VO2 (rutile): work function as a function of thickness of a film with (100) faces

This entry seeks the thickness of a film with (100) faces at which VO2 (rutile) has a work function of 5.863 eV. A deviation of 0.020 eV is accepted. The runs use LDA in Quantum ESPRESSO. Runs are available only at the following settings: 4.5, 6.8, 9.1 and 11.3 Å.

Run one is at 9.1 Å. It gives 5.964 eV. The target is lower. With one run only, the way to go is unclear. The next run is at 6.8 Å. It gives 5.867 eV. This value counts as a match for the target of 5.863 eV. The search ends here.